At which pressure does the effective electron mass of La2BeSb2Te (P-6m2) reach 0.522 mₑ, within 0.006 mₑ? This is answered with r2SCAN calculations in the unnamed code. Calculations can be carried out only at the following settings: 0, 1.5, 3 and 6 GPa.

At 1.5 GPa, the first run gives 0.550 mₑ. This is too high, and one run does not show which way to go, so a second run is made at 6 GPa. It gives 0.467 mₑ. Drawing a straight line through the last two results points to about 3.0 GPa. At 3 GPa, the nearest setting available, the result is 0.521 mₑ. The search is complete, since this value is within the tolerance.